Searching crystals that contain iodine for a chosen density of states near the Fermi level

Among 9 crystals that contain iodine, one with a density of states near the Fermi level of 0.49 states/eV per atom is sought. The tolerance is 0.04 states/eV per atom. Calculations run one by one with the unnamed plane-wave code and r2SCAN+rVV10.

Earlier calculations provide the volume per atom for all candidates. The table gives them.

| candidate | structure | volume per atom (Å³) |
|---|---|---|
| BiI | rock salt | 37.03 |
| InPbAsI2 | P-6m2 | 41.39 |
| LaI | NiAs type | 32.79 |
| WPI | P6_3mc | 20.88 |
| Al2IN | P-6m2 | 20.68 |
| BiI | zinc blende | 51.48 |
| BiI | P6_3/mmc | 46.18 |
| Ga2IN | P-6m2 | 21.41 |
| CuHgI4 | P-4m2 | 35.91 |

Among crystals that contain iodine, a larger volume per atom mostly goes with a higher density of states near the Fermi level. This rule comes from earlier results. It is used to pick the next candidate.

For BiI (rock salt), the first candidate, the density of states near the Fermi level is 0.80 states/eV per atom. The value is too high. The search moves to a smaller volume per atom. For CuHgI4, with 35.91 Å³, the result is 0.71 states/eV per atom. This is above the target. The next candidate should have a smaller volume per atom. The choice is LaI (32.79 Å³), which gives 0.47 states/eV per atom. With this result the search is complete after three runs. This crystal is the answer.